## Search for the biaxial strain in the (0001) plane that gives AlBPN (P3m1) the wanted maximum zone-centre phonon frequency without LO shift

Using VASP with PBEsol, a series of runs for AlBPN (P3m1) was made to locate the biaxial strain in the (0001) plane that gives a maximum zone-centre phonon frequency without LO shift of 863 cm⁻¹ to within 2 cm⁻¹. At -3, -2, -1 and 0 %, and at no other setting, runs could be performed.

Starting at 0 %, the calculation yields 853 cm⁻¹. At the outermost setting the value already fell short of the target, which leaves settings on one side only. Of these, -1 % is run next, with a result of 862 cm⁻¹. That is close enough to 863 cm⁻¹, and the search concludes after two runs.